### Search among phosphorus-doped crystals for a given gap between filled and empty levels

One candidate at a time, r2SCAN+D3(BJ) calculations in the unnamed code give the gap between filled and empty levels of 14 phosphorus-doped crystals, until one reaches 0.369 eV within 0.060 eV. Earlier calculations give the change in volume per atom of each candidate, listed below.

| candidate | crystal structure | defect | change in volume (%) |
|---|---|---|---|
| SbAs3Te6 | P2_1/m | P-doped, cell of 40 atoms | -0.215 |
| TaBiO4 | P-1 | P-doped, cell of 24 atoms | 5.302 |
| WS2 | R3m | P-doped, cell of 36 atoms | -0.858 |
| CaSnO3 | R-3 | P-doped, cell of 40 atoms | 3.098 |
| MgGeO3 | R-3 | P-doped, cell of 40 atoms | 4.590 |
| Sb2TeSe2 | R3m | P-doped, cell of 35 atoms | -1.263 |
| Bi3Te2S | P-3m1 | P-doped, cell of 36 atoms | -0.690 |
| SrBi2O6 | P-31m | P-doped, cell of 27 atoms | 5.920 |
| ZrZnN2 | P3m1 | P-doped, cell of 36 atoms | 2.635 |
| LiAsSe2 | C2/m | P-doped, cell of 32 atoms | -0.485 |
| ZrSeS | C2/m | P-doped, cell of 36 atoms | -0.954 |
| Al2O3 | R-3c | P-doped, cell of 40 atoms | 4.985 |
| HgO | Pnma | P-doped, cell of 32 atoms | 2.780 |
| WSeS | P-6m2 | P-doped, cell of 24 atoms | -1.055 |

Among phosphorus-doped crystals, a larger change in volume per atom has mostly gone with a larger gap between filled and empty levels in earlier results. The search uses this as a guide. First, P-doped WS2 is calculated: 0.000 eV. The result is too low. Next is P-doped SbAs3Te6, whose change in volume per atom is larger (-0.215 %), giving 0.423 eV. This lies within tolerance, so this crystal is the one sought.